Problem: for Sr2CuI2Cl4 (I4/mmm), which pressure brings the lattice parameter c to 9.967 Å within 0.004 Å? Each trial is a PBE calculation in GPAW. The search is restricted to 0, 1.5, 3 and 4.5 GPa, since no other settings can be run.

Start at 0 GPa: the result is 9.202 Å. Too low already at the end setting: this leaves only the settings on one side. Trying 1.5 GPa next gives 9.771 Å. Still short of the target in the right direction, we move further to 4.5 GPa. It yields 9.966 Å. This is within the tolerance, and the search stops here, after three runs.